Using SIESTA with PBE, we look for the pressure at which the mean nearest-neighbour distance of Ca4CI4 (I4/mmm) comes to 2.9319 Å, to within 0.0070 Å. Sampling is restricted to 0, 1.5, 3 and 4.5 GPa, with nothing in between.

A first calculation at 4.5 GPa returns 2.8576 Å.

Next is 3 GPa, chosen because pressure usually brings the atoms closer together and the value so far is too low. It gives 2.8846 Å.

Drawing a straight line through the last two points puts the target near 0.4 GPa, so 0 GPa comes next and gives 2.9518 Å.

A straight line through the last two runs reaches the target at about 0.9 GPa. The nearest available setting, 1.5 GPa, gives 2.9154 Å.

Closest to the target of 2.9319 Å is 1.5 GPa, at 2.9154 Å, but it still lies outside the tolerance, as does the other neighbouring setting. The two settings, 0 GPa and 1.5 GPa, bracket the target. A straight line between their results meets it at about 0.8 GPa.